In this part I wanted to find out which of 14 crystals of space group R3 that contain oxygen has a density of 4.749 g/cm³, within 0.100 g/cm³. I calculated the density for one candidate at a time with PBEsol in VASP.

The candidates and their known mean atomic mass are given in the following table.

```json
[
  {"candidate": "NaTiAgWO6", "mean atomic mass (u)": 46},
  {"candidate": "V2CuHO6", "mean atomic mass (u)": 26},
  {"candidate": "AlInSn2O6", "mean atomic mass (u)": 48},
  {"candidate": "Li2TiTeO6", "mean atomic mass (u)": 29},
  {"candidate": "Hf2ZnGeO6", "mean atomic mass (u)": 59},
  {"candidate": "In2CdGeO6", "mean atomic mass (u)": 51},
  {"candidate": "LaScAlBiO6", "mean atomic mass (u)": 52},
  {"candidate": "Y2GaInO6", "mean atomic mass (u)": 46},
  {"candidate": "Ce2SnPbO6", "mean atomic mass (u)": 70},
  {"candidate": "ZrTiCoNiO6", "mean atomic mass (u)": 35},
  {"candidate": "Al2Ga3Bi3O12", "mean atomic mass (u)": 54},
  {"candidate": "ZnSn2PbO6", "mean atomic mass (u)": 61},
  {"candidate": "Ni3SeO6", "mean atomic mass (u)": 35},
  {"candidate": "ScTiAl2O6", "mean atomic mass (u)": 24}
]
```

Since earlier results for crystals of space group R3 that contain oxygen show that a higher mean atomic mass mostly means a higher density, I used the mean atomic mass to decide where to look next.

The search started with ScTiAl2O6, whose density turned out to be 4.182 g/cm³.

The value was too low. I therefore picked Li2TiTeO6, with a higher mean atomic mass of 29 u, and got 4.787 g/cm³.

So this is the crystal I was searching for, and I stopped at this point.